We ask what pressure brings the lattice parameter a of H6C14SN2OF2 (P-1) to 6.56 Å, allowing a deviation of 0.02 Å. The answer is sought through calculations with r2SCAN+D3(BJ) in the unnamed plane-wave code. Only the settings 1, 2, 3 and 4 GPa are open to calculation, which means that the value in question has to be located within this fixed set.

The first run, at 3 GPa, gives 6.46 Å. It is known that pressure usually shortens the lattice parameters. With the current value too low, this fixes the side on which the search must continue, and the run with 1 GPa returned 6.71 Å.

Drawing a straight line through the last two points, one expects the target near 2.2 GPa. The run at 2 GPa, the nearest setting to this, yields 6.57 Å. This lies within the tolerance, and the search ends here.